**Searching among crystals of space group P4/mmm that contain bismuth for a given elastic constant C13**

The question addressed here is which of 14 crystals of space group P4/mmm that contain bismuth has an elastic constant C13 of 41 GPa, within 5 GPa. The elastic constant C13 is calculated with SevenNet-0 in SevenNet for one candidate at a time. For each of the candidates, the mean nearest-neighbour distance is known from previous calculations, as summarised in the table that follows.

```
candidate  mean nearest-neighbour distance (Å)
LuAl2BiO6                               2.0153
PbBi                                    3.4915
KHf2BiO6                                2.2212
La2AlBiO6                               2.1287
LaAl2BiO6                               2.0520
Pt8Bi2Te                                2.8139
AlRuBi2O6                               2.0768
GaInBi2                                 3.2723
LiGe2BiO6                               2.0374
LiBi                                    3.1814
Ba2NbBiO6                               2.2788
Sc2InBiN4                               2.3599
NaBi                                    3.4209
Sr2ScBiO6                               2.2275
```

Among crystals of space group P4/mmm that contain bismuth, a larger mean nearest-neighbour distance has mostly gone together with a lower elastic constant C13 in earlier results, which provides a guide for the search.

The first candidate is Sr2ScBiO6, and its elastic constant C13 is calculated to be 52 GPa.

Since this is too high, a crystal with a larger mean nearest-neighbour distance is taken next: Sc2InBiN4, with a mean nearest-neighbour distance of 2.3599 Å, which gives 118 GPa.

Against the rule of thumb, Sc2InBiN4 takes the value further from the target, so the mean nearest-neighbour distance evidently does not decide the outcome on its own. The search goes on from here. Because the value exceeds the target, GaInBi2 is tried next, since its mean nearest-neighbour distance of 3.2723 Å is larger. It returns 39 GPa.

This is accordingly the crystal that the search set out to find.